Problem: from 12 crystals that contain zinc, find a crystal with a minimum direct gap of 1.33 eV (tolerance 0.06 eV). The minimum direct gap is computed with PBEsol+U in Quantum ESPRESSO for one candidate at a time. Before these calculations, the structures had been relaxed with a different method, PBE.

The mean atomic mass of each candidate is known beforehand. The values are:

```
candidate,mean atomic mass (u)
ZnHgS2 (P3m1),83
Mg3ZnO4 (Pm-3m),25
ZnCdSe2 (R3m),84
ZnCdTe2 (R3m),108
MgZnTe2 (P3m1),86
ZnO (rock salt),41
MgZnO2 (P3m1),30
InGaZnO4 (R3m),45
Mg2Zn2CdO5 (R3m),37
CdZnS2 (R3m),60
MgZnSe2 (P3m1),62
ZnSnO2 (P3m1),54
```

For crystals that contain zinc, earlier results suggest that a higher mean atomic mass usually comes with a smaller minimum direct gap, so the choice follows that trend.

The first candidate is MgZnO2. Its minimum direct gap comes out as 1.82 eV.

A candidate with a higher mean atomic mass should bring the value down. The next one is InGaZnO4, whose mean atomic mass is 45 u, and it gives 1.32 eV.

This crystal is the one sought, and the search ends.